The candidates are 12 crystals of space group P-6m2 that contain sulfur, and the target is a Debye temperature of 208.3 K, within 10.0 K. Calculations with PET-MAD-S 1.6 in UPET treat them one at a time. Earlier calculations give the mean nearest-neighbour distance of each candidate, listed in the table below.

```
candidate  mean nearest-neighbour distance (Å)
V2SiS2N2                                  2.07
NaNbSeS                                   2.63
Ba2Ag2CS                                  2.71
V2SeS                                     2.41
ZrTi7S8                                   2.49
Ta2SeS                                    2.53
Ba2Na2CS                                  2.83
Ti7NbS8                                   2.49
Ba3SeS2                                   3.22
Ba2Li2CS                                  2.63
Nb2SeS                                    2.55
V2SiAs2S2                                 2.39
```

Within crystals of space group P-6m2 that contain sulfur, those with a larger mean nearest-neighbour distance have mostly shown a lower Debye temperature in earlier results, and the selection follows this rule.

First, V2SiS2N2 is calculated, giving a Debye temperature of 804.5 K. Since the result exceeds the target, the next choice is Ba2Na2CS, whose mean nearest-neighbour distance of 2.83 Å is larger. It yields 211.2 K. This crystal is the one sought, which ends the search after two runs.